Task: among 10 crystals of three elements, locate one whose maximum zone-centre phonon frequency without LO shift lies within 10.00 cm⁻¹ of 1002.19 cm⁻¹. Each candidate gets its own PBEsol+SOC calculation in the unnamed code.

Known beforehand for all candidates, the mean atomic mass is:

```
candidate                  mean atomic mass (u)
MgHgBi (half-Heusler)                       145
GaAuTe2 (I-42d)                             130
LiMgBi (half-Heusler)                        80
BaZrO3 (cubic perovskite)                    55
CsMgBi (P4/nmm)                             122
HfSiO4 (I4_1/amd)                            45
InAuTe2 (I-42d)                             142
Cd2SeS (P4/mmm)                              84
MgCuBi (half-Heusler)                        99
AgGaS2 (I-42d)                               60
```

For crystals of three elements, earlier results link a higher mean atomic mass to a lower maximum zone-centre phonon frequency without LO shift in most cases. That guides which candidate comes next.

Starting candidate CsMgBi. Result: 228.61 cm⁻¹.

Below target, so a lower mean atomic mass is next: HfSiO4 (45 u) gives 1006.70 cm⁻¹.

This crystal is the one the search looks for, so it stops here.